The aim was to find which of 11 crystals of two elements had a shortest interatomic distance of 2.309 Å, within 0.030 Å. The shortest interatomic distance was calculated for one candidate at a time with PBE+D3(BJ) in the unnamed code. Known values of the mean atomic mass for the candidates were as follows.

<table>
<tr><th>candidate</th><th>structure</th><th>mean atomic mass (u)</th></tr>
<tr><td>TaO2</td><td>CdI2 type</td><td>71.0</td></tr>
<tr><td>ZnF2</td><td>CdCl2 type</td><td>34.5</td></tr>
<tr><td>GeSe</td><td>GeS type</td><td>75.8</td></tr>
<tr><td>PbSe</td><td>Cmcm</td><td>143.1</td></tr>
<tr><td>Li2O</td><td>P-3m1</td><td>10.0</td></tr>
<tr><td>GaS</td><td>P6_3/mmc</td><td>50.9</td></tr>
<tr><td>ZnCl2</td><td>P4_2/nmc</td><td>45.4</td></tr>
<tr><td>SnS</td><td>Cmcm</td><td>75.4</td></tr>
<tr><td>TaS2</td><td>CdI2 type</td><td>81.7</td></tr>
<tr><td>PtTe2</td><td>P-3m1</td><td>150.1</td></tr>
<tr><td>ZrS2</td><td>CdI2 type</td><td>51.8</td></tr>
</table>

The choice of candidates followed a trend seen in earlier results for crystals of two elements: where the mean atomic mass was higher, the shortest interatomic distance was mostly larger as well.

Candidate 1, GaS, gave a shortest interatomic distance of 2.341 Å.

Too high. A lower mean atomic mass was sought, and ZnCl2, at 45.4 u, gave 2.289 Å.

With this result inside the tolerance, the crystal was identified and no further candidates were examined. The search used two runs.